Looking among crystals of three elements for one with a given minimum direct gap

Which of these 12 crystals of three elements has a minimum direct gap of 6.129 eV, give or take 0.200 eV? One candidate at a time, HISS calculations in the unnamed plane-wave code answer that. Structures came from an earlier relaxation with r2SCAN.

Already known for every crystal is the mean atomic mass, given in the table below.

| candidate | structure | mean atomic mass (u) |
|---|---|---|
| Al3InSb4 | Amm2 | 85.4 |
| SrTiO3 | R-3 | 36.7 |
| ZnCdO2 | P3m1 | 52.4 |
| GaCuSe2 | I-42d | 72.8 |
| Zn3Te2Se | Imm2 | 88.4 |
| MgGeP2 | I-42d | 39.7 |
| AlInO3 | R32 | 38.0 |
| ZnSnO3 | R-3 | 46.4 |
| CdPbP2 | I-42d | 95.4 |
| ZnPbO3 | R-3 | 64.1 |
| ZnGeO3 | R-3 | 37.2 |
| GaInF6 | R-3 | 37.3 |

The choice is guided by a trend seen in earlier results for crystals of three elements: a higher mean atomic mass mostly goes with a smaller minimum direct gap. A first run on Zn3Te2Se yields 2.458 eV. Since the result is below the target, I picked ZnCdO2, with a lower mean atomic mass of 52.4 u, and got 1.607 eV. That moved away from the target for ZnCdO2, so the rule based on mean atomic mass clearly has limits. Since the result is below the target, I picked SrTiO3, with a lower mean atomic mass of 36.7 u, and got 6.201 eV. This crystal matches 6.129 eV within tolerance, which ends the search.